Finding the share of As replaced by P that sets the mean nearest-neighbour distance of LiZnAs (half-Heusler)

This search determines the share of As replaced by P that brings the mean nearest-neighbour distance of LiZnAs (half-Heusler) to 2.536 Å (tolerance 0.005 Å). Each run is a PBE calculation in the unnamed plane-wave code. Runs are available only at 0, 25, 50, 75 and 100 %.

We begin at 0 % and obtain 2.583 Å.

The starting run, at the edge of the range, returned a value above the target. This leaves settings on a single side. The run with 25 % follows and yields 2.536 Å. This is within the tolerance, and the search ends.